On the pressure required for a given volume per atom of Li2AuBi (F-43m)

The question considered here is which pressure gives Li2AuBi (F-43m) a volume per atom of 18.08 Å³, to within 0.09 Å³. It is answered with PBEsol calculations carried out in GPAW. The set of settings at which calculations were possible is limited to 0, 2.5, 5 and 7.5 GPa.

The first calculation, at 0 GPa, gives 18.83 Å³. The search has so far produced a value that is too high. As pressure lowers the volume per atom, the next run is made at 2.5 GPa, which returns 18.08 Å³. The result is therefore within the tolerance, and the search concludes.